## Searching crystals of space group R3m that contain germanium for a chosen mean nearest-neighbour distance

We search among 9 crystals of space group R3m that contain germanium for one with a mean nearest-neighbour distance of 2.36 Å. A difference of 0.04 Å is allowed. Each candidate is calculated in turn with LDA in SIESTA.

Each candidate's mean atomic mass is known in advance. It is listed below.

| candidate | mean atomic mass (u) |
|---|---|
| ScGeSbTe4 | 107.1 |
| Zr2Si3GeC4 | 38.7 |
| Si4Ge4PbC | 62.2 |
| Nb2Si3GeC4 | 39.1 |
| ScGeBiTe4 | 119.6 |
| GePbBiAs | 140.9 |
| ZrSi4Ge4C | 50.6 |
| Si4Ge5Sn | 59.4 |
| ZrSi3Ge2C2 | 43.1 |

Earlier results hold a useful hint for crystals of space group R3m that contain germanium. Those with a higher mean atomic mass tend to have a larger mean nearest-neighbour distance. So the mean atomic mass guides the search.

1. We start with ScGeSbTe4. The result is 2.88 Å.
2. The value is above the target. Next comes ZrSi3Ge2C2, whose mean atomic mass is lower at 43.1 u. The result is 2.14 Å.
3. Linear estimate puts the mean atomic mass at about 62.1 u, so Si4Ge4PbC (62.2 u) is next. It gives 2.29 Å.

The search ends here without a match. From the results so far and the rule behind the search, the wanted crystal should have a mean atomic mass between 62.2 u and 107.1 u. No untried candidate falls in that range. The closest result was that of Si4Ge4PbC, at 2.29 Å.